The search seeks, among 13 crystals of space group Cmm2, one with a Young's modulus of 261 GPa to within 10 GPa, calculating each candidate in turn with PET-OMat-S in UPET. The table lists the volume per atom of each candidate as obtained in earlier calculations.

```
candidate      volume per atom (Å³)
Fe7NiB4                         9.0
MnCu3Se2S2                     21.2
Mg3CdI2N2                      23.0
Nb2RuWO8                       11.9
MgCd3Se2S2                     27.2
Ca3CdI2N2                      29.4
Mn4Ni7Pt5                      12.9
Cu2AuAsSe2S2                   21.8
TiIrRu2O8                      10.8
Ta5W3                          17.4
Na3LiBr2Cl2                    30.5
HfTi2NbO8                      11.6
NaSc3HgSb2As2                  30.5
```

Among crystals of space group Cmm2, a larger volume per atom has mostly gone with a lower Young's modulus in earlier results. The choice of candidates follows this rule.

1. For Mn4Ni7Pt5, the first candidate, the Young's modulus comes out as 227 GPa.
2. Too low, so the search turns to a smaller volume per atom, choosing TiIrRu2O8 (10.8 Å³), which gives 260 GPa.

This meets the target of 261 GPa within the tolerance, so the crystal is the one looked for.